# Searching crystals of space group Imm2 for a wanted maximum zone-centre phonon frequency without LO shift

The task is to find, among 16 crystals of space group Imm2, a crystal with a maximum zone-centre phonon frequency without LO shift of 630 cm⁻¹ give or take 20 cm⁻¹. We work through the candidates one by one, using PBEsol in the unnamed code.

The table below gives the bulk modulus for each candidate, taken from earlier calculations.

\begin{tabular}{lr}
\hline
candidate & bulk modulus (GPa) \\
\hline
Al2Ga2InAs5 & 67.30 \\
Ga3As2P & 74.18 \\
Al2Ga3Sb4As & 55.34 \\
Ga2InSbAs2 & 57.33 \\
TiWO4 & 87.82 \\
ScGa2N3 & 169.62 \\
MgBe4Se4S & 74.44 \\
LuYAl2O6 & 200.04 \\
SiGeSnPbO8 & 206.27 \\
HfTa2Nb2C5 & 314.59 \\
Ti2VMoN2 & 212.83 \\
AuSi2P3 & 103.44 \\
Ga3SbAsP & 66.47 \\
Zn2CdHg2Te5 & 44.80 \\
ZrNb2CN2 & 294.62 \\
VMoN2 & 371.72 \\
\hline
\end{tabular}

For crystals of space group Imm2, earlier results point to a simple trend: the bulk modulus and the maximum zone-centre phonon frequency without LO shift tend to rise together, so a higher bulk modulus mostly means a higher maximum zone-centre phonon frequency without LO shift. That trend guides our choice.

First up is Al2Ga2InAs5. Its maximum zone-centre phonon frequency without LO shift is 374 cm⁻¹.

The value lies below the target, so we turn to LuYAl2O6, whose bulk modulus of 200.04 GPa is higher. It comes out at 755 cm⁻¹.

A straight line through the last two results puts the target at a bulk modulus of about 156.49 GPa. Of the candidates left, ScGa2N3 comes nearest (169.62 GPa), and it gives 635 cm⁻¹.

With that, this crystal meets the target of 630 cm⁻¹, and no further candidates need checking.